# The minimum direct gap of BaHfO2F2 (R3m) as a function of pressure

Goal: a minimum direct gap of 6.37 eV for BaHfO2F2 (R3m), within 0.01 eV, by choice of pressure. The runs are done with HSE06@PBE in GPAW. The crystal structures were relaxed with PBE before these calculations. Only the settings 0, 1.5, 3 and 4.5 GPa are available for runs.

At 3 GPa, the first calculation yields 6.46 eV. Too high, but a single point does not tell the direction. The second run, at 1.5 GPa, gives 6.42 eV.

The linear estimate from the last two runs is about -0.4 GPa. We use the closest setting, 0 GPa, and get 6.37 eV. The deviation from the target of 6.37 eV is within the tolerance, so no further runs are needed.